**Finding the share of As replaced by Se that gives Al5GaAs6 (Pmm2) a chosen lattice parameter b**

Task: find the share of As replaced by Se at which Al5GaAs6 (Pmm2) has a lattice parameter b of 12.3684 Å, give or take 0.0090 Å. Each run uses PBE in VASP 6.6.1. Runs are only possible at 0, 4.17, 8.33 and 16.67 %.

At 0 %, the starting point, the value is 12.1758 Å.

The first setting was the outermost one available. Its value was too low. So the remaining choices all lie on one side. We try 8.33 % next and obtain 12.3177 Å.

Closer, but not there yet. Going further, to 16.67 %, gives 12.3645 Å.

The target is met, so the search finishes.

The table below lists every run described above, in the order in which they were made.

```
share replaced (%)    b (Å)
0                   12.1758
8.33                12.3177
16.67               12.3645
```